# Finding a target work function among films with (001) faces

Which of 12 films with (001) faces has a work function of 4.29 eV, within 0.05 eV? I calculate the work function with PBEsol in GPAW 26.7.0, one candidate at a time.

Earlier calculations give the mean nearest-neighbour distance for each candidate, as listed here.

| candidate | crystal structure | film | mean nearest-neighbour distance (Å) |
|---|---|---|---|
| Ti2Zn(001) | I4/mmm | 10.7 Å | 2.702 |
| W3Mo2(001) | C2/m | 10.0 Å | 2.638 |
| W2Mo(001) | – | 14 Å, W at the surface | 2.674 |
| Ta(001) | bcc | 6.6 Å | 2.769 |
| PtBi2(001) | Pa-3 | 13.4 Å | 2.728 |
| Mo(001) | – | 8 Å, Mo at the surface | 2.635 |
| HfGe2(001) | Cmcm | 9.4 Å | 2.639 |
| RhRu2(001) | Cmcm | 8.5 Å | 2.574 |
| Ta2V(001) | Fmmm | 13.3 Å | 2.622 |
| GeO2(001) | I4_1/amd | 9.1 Å | 1.892 |
| NbCrC2(001) | – | 9 Å, Cr at the surface | 2.043 |
| SrSi2(001) | – | 8 Å, Si at the surface | 2.629 |

Earlier results for films with (001) faces show that those with a larger mean nearest-neighbour distance mostly have a smaller work function. I use this to choose the next candidate.

1. For NbCrC2(001), the first candidate, I get a work function of 4.73 eV.
2. I need a lower value, so I go to a crystal with a larger mean nearest-neighbour distance. For RhRu2(001), with 2.574 Å, I get 5.22 eV.
3. With RhRu2(001) I am further from the target than before, against the rule of thumb. Mean nearest-neighbour distance is not all that matters here, and I keep searching. I need a lower value, so I go to a crystal with a larger mean nearest-neighbour distance. For Ta(001), with 2.769 Å, I get 3.95 eV.
4. I draw a straight line through the last two points and read off a mean nearest-neighbour distance of about 2.717 Å. Among those left, PtBi2(001) (2.728 Å) is nearest, and I get 4.15 eV.
5. The result is below the target. I therefore choose Ti2Zn(001), with a smaller mean nearest-neighbour distance of 2.702 Å, and get 4.11 eV.
6. Against the rule of thumb, Ti2Zn(001) takes me further from the target. The mean nearest-neighbour distance alone does not decide the result, and I go on. Since the value is too low, I move to HfGe2(001), whose mean nearest-neighbour distance is smaller at 2.639 Å. The result is 4.29 eV.

This is the crystal I was looking for, so the search ends after six runs.